Which biaxial strain in the (100) plane gives Sr3Ni2O5 (Immm) an in-plane stress of 4.03 GPa, within 0.50 GPa? Calculations with PET-OMat-S in UPET 0.3.1 will tell us. Before guessing, remember that the setting can only be -2.4, -1.2, +1.2 and +2.4 %, because those are the runs we are able to do.

First we try -1.2 %, which gives -2.73 GPa. With the value too low, and given that more stretching needs more tensile stress, the next setting to try is +2.4 %. It gives 4.91 GPa. With the target somewhere between -1.2 % and +2.4 %, we pick +1.2 % between them, and the result is 2.56 GPa. That leaves us with no match. The neighbours +1.2 % and +2.4 % straddle 4.03 GPa without either meeting the tolerance. Closest is +2.4 %, with 4.91 GPa. If we just draw a straight line between their results, it reaches 4.03 GPa around +2.0 %.